For Ga3InCu4O8 (C2/m), the band gap depends on biaxial strain in the (001) plane. The aim is a value of 1.015 eV, within 0.009 eV. The calculations are done with LDA in VASP 6.6.1. The settings at which a calculation may be performed are restricted to -1.6, -0.8, 0, +0.8 and +1.6 %.

A first calculation at +0.8 % gives 0.889 eV.

The result falls short of the target. A second run is needed to find the direction. At -0.8 % the value is 0.979 eV.

Draw a straight line through the last two results. It meets the target near -1.44 %. The closest setting is -1.6 %, which gives 1.021 eV.

This is within the tolerance. The search ends here.